### Tuning the maximum atomic spin moment of NbMnAs2 (P-3m1) by biaxial strain in the (0001) plane

We ask at which biaxial strain in the (0001) plane the maximum atomic spin moment of NbMnAs2 (P-3m1) reaches 1.96 μB, within 0.01 μB. LDA calculations in Quantum ESPRESSO answer this. Before these calculations, all structures had been relaxed with PBEsol. Calculations are available only at -2, -1, 0, +1 and +2 %.

The first run, at +1 %, gives 2.11 μB. This is too high. One run does not show which way to go. A second run at -1 % gives 2.01 μB. A straight line through the last two runs reaches the target at about -2.0 %. The nearest available setting is -2 %. It gives 1.97 μB. The target is reached within the tolerance. In total, three runs were made.